The target is a density of 4.225 g/cm³ for Ca3Pb (Cu3Au type), within 0.010 g/cm³. The setting to vary is biaxial strain in the (110) plane. Each run uses PBEsol in GPAW 26.7.0. The settings at which a calculation may be performed are restricted to -2, -1, 0, +1 and +2 %.

The first result is 4.365 g/cm³. It comes from the run at 0 %. So far the result was too high. It is known that stretching a crystal usually lowers its density. That pointed to +1 % as the next setting. The run gave 4.292 g/cm³. Draw a straight line through the last two results. It meets the target near +1.9 %. The closest setting is +2 %, which gives 4.221 g/cm³. This is within the tolerance. The search ends here.